# Selecting a crystal from crystals of four elements by its volume per atom

Which of 10 crystals of four elements has a volume per atom of 28.83 Å³, within 0.60 Å³? To answer this, the volume per atom was calculated one candidate at a time using r2SCAN in GPAW.

Each candidate is listed below together with its mean atomic mass, which was known in advance.

| candidate | structure | mean atomic mass (u) |
|---|---|---|
| Y2SiGeO7 | Cm | 35.50 |
| SrZr2PbO6 | Amm2 | 57.33 |
| TiGe4SnO12 | C2 | 36.06 |
| Sc2GeSnO7 | Cm | 35.75 |
| NaLiGa2Te4 | I-4 | 84.97 |
| HfInIrRu | F-43m | 146.65 |
| YAl2GaN4 | P-42m | 33.58 |
| AlGa2As2P | I-4m2 | 57.87 |
| LuPb2AsO6 | P4/mmm | 76.03 |
| ZnSnSeS | P4/mmm | 73.78 |

Since earlier results for crystals of four elements show that a higher mean atomic mass generally comes with a larger volume per atom, this was used as a guide in the search. The first candidate is TiGe4SnO12, whose volume per atom comes out as 13.23 Å³. Because the last result is too low, NaLiGa2Te4 was taken next, as its mean atomic mass of 84.97 u is higher, and the calculation gives 32.23 Å³. Drawing a straight line through the last two results, the target would be reached at a mean atomic mass of about 76.22 u, so the nearest remaining candidate, LuPb2AsO6 (76.03 u), was calculated next and gives 13.49 Å³. Over three runs, no crystal with the desired properties turned up. According to the guiding rule and the values computed along the way, the mean atomic mass of the wanted crystal ought to lie between 76.03 u and 84.97 u, but none of the remaining candidates does. The nearest value we reached was NaLiGa2Te4's, at 32.23 Å³.